In this exercise we look among 10 crystals that contain hafnium for one with a band gap of 5.03 eV, within 0.20 eV. The band gap is calculated for one candidate at a time with TPSS in VASP. All calculations start from structures that were relaxed with PBEsol in a previous step. For each candidate we already know the mean atomic mass, as listed below.

| candidate | mean atomic mass (u) |
|---|---|
| SrHfAl2O6 (P4/mmm) | 41.6 |
| Sr2HfTiO6 (P4/mmm) | 49.8 |
| ZrHfCN (R3m) | 73.9 |
| Hf2TiO6 (P-3m1) | 55.6 |
| HfCoPdSi2 (I-4m2) | 80.0 |
| HfTi2CN2 (P3m1) | 52.4 |
| ZrHfSi2O8 (I-4m2) | 37.8 |
| HfTi (R-3m) | 113.2 |
| HfSiO4 (I4_1/a) | 45.1 |
| HfTi2MoO8 (C222) | 41.5 |

For crystals that contain hafnium, earlier results suggest that a higher mean atomic mass mostly goes with a smaller band gap. This trend helps us decide which candidate to try next. We begin the search with HfTi2CN2, obtaining a band gap of 0.00 eV. That falls short of the target, so we move to ZrHfSi2O8, which has a lower mean atomic mass of 37.8 u. The calculation gives 4.99 eV. This is the crystal we wanted, found after two runs.